The question in this section is which of 11 crystals that contain titanium has a Young's modulus of 155.2 GPa, to within 6.0 GPa. The Young's modulus was calculated one candidate at a time with MEAM in LAMMPS 22 Jul 2025.

The following table shows the mean nearest-neighbour distance of each candidate, which was obtained in earlier calculations.

```json
[
  {"candidate": "TiV", "structure": "R-3m", "mean nearest-neighbour distance (Å)": 2.8272},
  {"candidate": "Ti3Ni5", "structure": "Amm2", "mean nearest-neighbour distance (Å)": 2.4930},
  {"candidate": "TiNi", "structure": "CsCl type", "mean nearest-neighbour distance (Å)": 2.5700},
  {"candidate": "TiNi3", "structure": "Cu3Au type", "mean nearest-neighbour distance (Å)": 2.5690},
  {"candidate": "Ti3Al2Ni3", "structure": "Pm", "mean nearest-neighbour distance (Å)": 2.5199},
  {"candidate": "TiCo", "structure": "CsCl type", "mean nearest-neighbour distance (Å)": 2.5300},
  {"candidate": "TiAl4Ni", "structure": "Amm2", "mean nearest-neighbour distance (Å)": 2.6960},
  {"candidate": "Ti7V", "structure": "P-6m2", "mean nearest-neighbour distance (Å)": 2.8526},
  {"candidate": "TiN", "structure": "rock salt", "mean nearest-neighbour distance (Å)": 2.1195},
  {"candidate": "TiAl2Ni3", "structure": "P-3m1", "mean nearest-neighbour distance (Å)": 2.4735},
  {"candidate": "Ti5Co11", "structure": "P4mm", "mean nearest-neighbour distance (Å)": 2.5072}
]
```

For crystals that contain titanium, earlier results suggest that a larger mean nearest-neighbour distance usually goes with a lower Young's modulus. This trend helped to decide which candidate to try next.

For the first candidate, TiAl4Ni, the Young's modulus is 129.1 GPa. The result falls short of the target, so TiNi was chosen for its smaller mean nearest-neighbour distance (2.5700 Å). It gives 150.5 GPa. The result is within the tolerance of the target, which means this is the crystal being looked for. The search took two runs.